### Progress on adjusting pressure to bring the volume per atom of HgBiO2 (P4mm) to a target value

At which pressure does HgBiO2 (P4mm) reach a volume per atom of 16.86 Å³, within 0.20 Å³? We settle this with PBE calculations done in Quantum ESPRESSO 7.5. We can run the calculation at 0, 2, 4 and 8 GPa, but not at settings between these values.

At 0 GPa, the starting point, the result is 19.75 Å³. Our current value was too high. Physics helps here: pressure lowers the volume per atom. That fixes the side of the next setting, 2 GPa, and the run there gave 18.15 Å³.

Taking a straight line through the last two runs, we expect the target near 3.6 GPa. The run at 4 GPa, the nearest setting available, gives 17.26 Å³. Since the last step did not go far enough, the next setting is 8 GPa, further in the same direction, with a result of 16.17 Å³. The target of 16.86 Å³ lies between the results for 4 GPa and 8 GPa, which are neighbouring settings, but neither result falls within the tolerance. The closest is 4 GPa, at 17.26 Å³. A straight line between the two results reaches the target at about 5.5 GPa.